Share of As replaced by P as a control on the lattice parameter a of GaInSbAs (P3m1)

At which share of As replaced by P does the lattice parameter a of GaInSbAs (P3m1) come to 4.32 Å, within 0.01 Å? Calculations with PET-OMat-S+D3(BJ) in UPET 0.3.1 are used to answer this. Runs are possible at 0, 25, 50, 75 and 100 % only, so the answer has to be one of these settings.

With the setting at 100 %, the first result is 4.24 Å. A value below the target came from the very first run, which used an extreme setting. Only the settings on the opposite side are left, and 75 % is tried next, giving 4.26 Å. That step was in the right direction yet too small. Going further, to 25 %, gives 4.30 Å. The direction was right, the distance not. At 0 %, further on, the result is 4.32 Å. With this value inside the tolerance, the search stops after four runs.